The task is to set the share of Hf replaced by Zr so that the band gap of HfO2 (Pca2_1) is 4.332 eV, give or take 0.020 eV. We use PBEsol calculations in VASP. Only the following settings are possible for the runs: 0, 25, 50, 75 and 100 %.

The first result, at 50 %, is 3.898 eV.

The result is too low. One run is not enough to show the direction. So we also run at 0 %, which gives 4.326 eV.

This is within the tolerance, and the search is finished.